Out of 12 films that contain copper, we want the one with an electron affinity of 3.9 eV within 0.1 eV. The electron affinity comes from r2SCAN calculations in VASP, done candidate by candidate.

Earlier calculations give the band gap for each candidate, as listed below.

```
candidate         crystal structure    film  band gap (eV)
In2CuAsSe2(100)               I-4m2   8.4 Å            0.3
CaCuSb(11-20)              P6_3/mmc   8.8 Å            1.0
InCd2CuS4(100)                I-42m   8.5 Å            1.1
SrCu2O3(100)                   Cmmm   7.8 Å            0.1
CuBiSeO(100)                 P4/nmm   3.9 Å            0.6
AlInCu2O4(10-10)              P-3m1  10.6 Å            0.7
LaCuSO(100)                  P4/nmm   3.9 Å            1.6
LaCuO2(11-20)                  R-3m   5.7 Å            2.0
ScInCu2O4(11-20)              P-3m1   4.9 Å            0.7
InCuSeS(010)                     Cc   8.0 Å            0.9
CaCu2O3(100)                   Pmmn   8.1 Å            0.5
BaCuO2(001)                    Cmcm   8.0 Å            0.8
```

A useful guide for films that contain copper: in earlier results, a larger band gap mostly came with a smaller electron affinity. We choose candidates with this in mind.

1. Our first calculation is for CaCuSb(11-20): 3.0 eV.
2. Below target, so we go to CaCu2O3(100), whose band gap is smaller at 0.5 eV. Result: 3.9 eV.

That is within the tolerance, so this is the crystal we were looking for.